The question is at which strain along [0001] under uniaxial stress the band gap of MoS2 (R3m) reaches 0.83 eV, to within 0.01 eV. We answer it by calculation with PBE+D3(BJ) in VASP. We should keep in mind that runs can only be made at the following settings: -1, 0, +1 and +2 %.

A first run at 0 % yields 0.77 eV. The result lies below the target, and one run alone does not tell us the direction. At +1 % we get 0.83 eV. This is within the tolerance, and the search is complete after two runs.